# Selecting a crystal from crystals of space group P-43m by its band gap

This search looks among 12 crystals of space group P-43m for one whose band gap equals 3.31 eV, within 0.10 eV. Candidates are calculated one after the other with PBE in VASP 6.6.1. For each candidate, the formation energy is already known from previous calculations and is listed below.

```
candidate   formation energy (eV/atom)
Ta3SiC4                         0.0885
Ge7Sn                           0.0286
Na3LiCl4                       -1.7825
Co4Cu5Si3                       0.1620
Zn3Cu3P4                        0.0307
Na5Li3O4                       -1.3462
NaSc3HgSb4                     -0.2929
Li3SbO4                        -1.4580
Ga4Sb3As                       -0.1894
Sc3BePS4                       -1.3883
NaSrIn3P4                      -0.3025
CaZn3O4                        -1.7548
```

Earlier results for crystals of space group P-43m show that those with a higher formation energy mostly have a smaller band gap. The next candidate is chosen with this in mind.

The search begins with Zn3Cu3P4, which gives 0.00 eV. Because the value is too low, the search turns to Li3SbO4, which has a lower formation energy (-1.4580 eV/atom). The calculation gives 3.31 eV. The search is complete after two runs, because this crystal matches the target within the tolerance.